Finding the right biaxial strain in the (0001) plane for a target density of CaMg2Bi2 (P-3m1)

Using PET-OMAD-S in UPET 0.3.1, we search for the biaxial strain in the (0001) plane that gives CaMg2Bi2 (P-3m1) a density of 5.671 g/cm³, within a tolerance of 0.006 g/cm³. Only the settings -0.5, 0, +0.5 and +1 % can actually be computed here.

Starting at 0 %, we obtain 5.714 g/cm³.

So far the result is too high. We know that stretching a crystal usually lowers its density. That points us to +0.5 %, and this run gives 5.674 g/cm³.

This lands close enough to 5.671 g/cm³, and we stop.